Task: find which of 9 crystals of space group P3m1 that contain silver has a bulk modulus of 128.27 GPa, within 3.00 GPa. The bulk modulus is calculated for one candidate at a time, with PBEsol in the unnamed plane-wave code. From earlier calculations, the formation energy of every candidate is known. It is listed below.

```
candidate  formation energy (eV/atom)
CuAgBr2                        −0.332
Al2Cu3Ag                       −0.033
Ga2Cu3Ag                        0.021
CuAgIrRu                        0.182
CuAgCl2                        −0.400
AlCuAg2                        −0.023
CuAgI2                         −0.295
Al3NiAg                        −0.325
TiCuAg                          0.099
```

The choice follows a trend seen in earlier results. For crystals of space group P3m1 that contain silver, those with a higher formation energy mostly have a higher bulk modulus.

The first run is on CuAgCl2. It gives 45.83 GPa.

Too low. Next is a crystal with a higher formation energy: Al2Cu3Ag, at −0.033 eV/atom. It gives 126.77 GPa.

This is the crystal that was looked for. The search ends after two runs.